I wanted to find the pressure at which WSiSn2O8 (R3m) has a density of 2.985 g/cm³ (tolerance 0.005 g/cm³), so I ran SIESTA with WC at several settings. Of all the settings, only 0, 0.5, 1 and 2 GPa are open to me for runs.

The first calculation was at 0 GPa. It came out at 2.931 g/cm³. The last result was too low, and since pressure raises the density, 0.5 GPa was the sensible next setting. That run gave 2.957 g/cm³. A linear estimate from the two latest runs gives about 1.04 GPa. The nearest available setting is 1 GPa, and there the result was 2.982 g/cm³. This meets the target of 2.985 g/cm³ within the tolerance, and I ended the search after three runs.